Finding the biaxial strain in the (001) plane that gives W2MoSe3S3 (Cm) the wanted in-plane stress

This page tracks a search: what biaxial strain in the (001) plane brings the in-plane stress of W2MoSe3S3 (Cm) to 1.6 GPa, to within 0.3 GPa? The calculations use GFN1-xTB in tblite 0.8.0. We pick the answer from -1.5, -0.75, +0.75 and +1.5 %, because those are the only settings we can run.

We begin with -1.5 %, which gives -3.2 GPa. The current value is too low. Physics tells us that more stretching needs more tensile stress. On that basis we pick -0.75 % next and get -1.5 GPa. The linear estimate from the last two runs points to about +0.62 %, so we run the nearest setting, +0.75 %, and get 1.5 GPa. With this result inside the tolerance, the search is complete.